**Band gap of Ga2B2AsN3 (Pmm2) as a function of pressure**

Which pressure gives Ga2B2AsN3 (Pmm2) a band gap of 0.665 eV, to within 0.030 eV? Calculations with LDA in Quantum ESPRESSO 7.5 are used to find out. Before the calculations, each structure was relaxed using rVV10. Consider only 0, 1, 2, 3 and 4 GPa, since runs at any other setting are not possible here.

The first run, at 0 GPa, gives 0.986 eV. The first value is too high, and it was obtained at an end of the range. Only one direction is left. Setting 1 GPa gives 0.812 eV. From the last two runs, a linear estimate gives 1.8 GPa. The run at the nearest setting, 2 GPa, yields 0.666 eV. The result is within the tolerance of the target value, so no further run is needed. The search took three runs.